Calculations with PBEsol in VASP are used to find the share of Ba replaced by Sr that gives BaLiP (P6_3/mmc) a band gap of 1.05 eV, with a tolerance of 0.01 eV. Runs are available at 0, 25, 50, 75 and 100 % and at no intermediate or further settings.

The run at 25 % is the first and gives 0.91 eV.

The result is too low. A second run at 0 % is needed to see the direction of the change and gives 0.87 eV.

The last step went in the wrong direction, so the next run is at 50 %, on the other side. It gives 1.05 eV.

With 1.05 eV at 50 %, the target is met after three runs.